### Locating the shear strain between [001] and [010] that yields a desired band gap for BaTiO3 (Amm2)

At which shear strain between [001] and [010] does the band gap of BaTiO3 (Amm2) reach 4.010 eV, within 0.020 eV? We answer this with GLLB-SC calculations in GPAW. The crystal structures were relaxed beforehand with HSE06. No setting other than 0, +1.8, +3.6 and +5.4 % can be sampled.

The search begins at 0 %, with a result of 4.465 eV. The first run used a setting at one end of the available range and gave a value above the target, so only settings on one side remain. The next run, at +1.8 %, gives 4.351 eV. The change was in the right direction but too small. Moving further, to +5.4 %, yields 4.018 eV. The search is complete after three runs, since this value matches the target within the tolerance.

The runs, in the order carried out, are collected in the following table.

| strain (%) | band gap (eV) |
|---|---|
| 0 | 4.465 |
| 1.8 | 4.351 |
| 5.4 | 4.018 |